**Searching among crystals of three elements for a chosen band gap**

Our question is which of 12 crystals of three elements has a band gap of 0.7 eV, allowing a tolerance of 0.1 eV. We calculate the band gap with PBEsol in the unnamed code, one candidate after another.

The table below lists the volume per atom of all candidates, taken from calculations done earlier.

\begin{tabular}{lrr}
\hline
candidate & structure & volume per atom (Å³) \\
\hline
RbVN2 & I-42d & 16.8 \\
La2Ga4Cu & I4/mmm & 24.7 \\
LaAgSb2 & P4/nmm & 25.5 \\
CdHg7Te8 & F-43m & 34.4 \\
AlGa3O6 & R3 & 9.4 \\
CaAgI & P4/nmm & 27.5 \\
ScAl3N4 & Cmc2\_1 & 11.3 \\
NaOH & P2\_1/m & 10.4 \\
AlHO2 & Cmc2\_1 & 7.9 \\
ScBiO3 & R3c & 13.5 \\
SrHfN2 & R-3m & 14.0 \\
Cs2SnI6 & Fm-3m & 42.8 \\
\hline
\end{tabular}

To choose among the candidates, we rely on earlier results for crystals of three elements. In those, a larger volume per atom has mostly been accompanied by a smaller band gap.

To get started, we calculate ScAl3N4 and obtain 3.6 eV. The result is too high. Following our rule, we turn to CaAgI, which has a larger volume per atom of 27.5 Å³, and obtain 0.0 eV. Estimate by straight line: volume per atom ≈ 24.4 Å³. Next La2Ga4Cu (24.7 Å³): 0.0 eV. The result is too low. Following our rule, we turn to RbVN2, which has a smaller volume per atom of 16.8 Å³, and obtain 0.7 eV. Since this result falls within the tolerance, we have found the crystal that matches 0.7 eV, after four runs.